**Setting the band gap of Zn3SO2 (Imm2) by adjusting the pressure**

The band gap of Zn3SO2 (Imm2) depends on the pressure, and the task is to find the setting at which it equals 1.93 eV within 0.02 eV. All calculations use HSE06@PBE in GPAW. Structural relaxation had been carried out with PBE before the properties were calculated. Runs can be carried out only at 0, 3, 6 and 12 GPa, so the answer has to be found among these settings.

The first calculation, at 0 GPa, gives 1.59 eV. With the first run at an extreme setting and its value too low, all remaining choices lay on one side. Of these, 3 GPa was taken next. Its result was 1.67 eV. Drawing a straight line through the last two runs places the target near 12.8 GPa. The closest setting that can be used is 12 GPa, and there the result is 1.94 eV. This is close enough to the target to end the search, which took three runs in total.

Each of the runs mentioned above is listed in the table that follows, in the order of calculation.

| pressure (GPa) | band gap (eV) |
|---|---|
| 0 | 1.59 |
| 3 | 1.67 |
| 12 | 1.94 |